Target: a lattice parameter b of 6.9521 Å, within 0.0500 Å, for Ga4AsP3 (Pmm2). Setting varied: share of P replaced by N. Method: PBE in Quantum ESPRESSO. No setting other than 0, 33.3, 66.7 and 100 % can be run.

The first run, at 33.3 %, gives 7.5851 Å. This is too high, and a single run does not show which way to go. A second run at 66.7 % gives 7.2183 Å.

By a linear estimate the target lies at about 91 %. The run at 100 %, the nearest setting, gives 6.9536 Å. This is within the tolerance, so the search ends.